For Bi2S3 (R-3m), the biaxial strain in the (0001) plane is varied until the minimum direct gap reaches 1.018 eV, within 0.010 eV. Each value comes from r2SCAN+D4 in VASP. Runs are only possible at the settings -1.5, -0.75, 0, +0.75 and +1.5 %.

Starting at 0 %, the result is 1.046 eV. That is too high, and one run does not show which way to go, so a second run is made at -1.5 %. It gives 1.146 eV.

A straight line through the two latest runs hits the target near +0.42 %, so the next run is at +0.75 %. It gives 0.995 eV. Between 0 % and +0.75 % there is no further setting, and the target 1.018 eV lies between their results. Neither is within the tolerance. The closest result is 0.995 eV, from +0.75 %. Interpolating linearly, the target would be met at about +0.41 %.